We looked for the strain along [0001] under uniaxial stress that brings the mean nearest-neighbour distance of MnFeNi (P3m1) to 2.4063 Å, with a tolerance of 0.0010 Å, using PET-OMat-S in UPET. Our choice was restricted to the settings we could actually run, which were -2.25, -1.5, -0.75 and 0 %.

We started at 0 % and got 2.4233 Å. Our current value is too high. From physics we expect that stretching a crystal usually moves its atoms apart. Following that, we chose -0.75 %, and it gave 2.4158 Å.

A linear estimate based on the last two runs gives about -1.70 %. We ran -1.5 %, as close to that as possible, and obtained 2.4097 Å. From a straight line through the last two runs we expect the target at about -1.92 %. The nearest setting is -2.25 %, giving 2.4036 Å. We could not find a setting that hits 2.4063 Å within the tolerance. It sits between the results of the neighbouring settings -2.25 % and -1.5 %. Of these, -2.25 % comes closest with 2.4036 Å. Drawing a straight line between them suggests the target would be reached at about -1.92 %.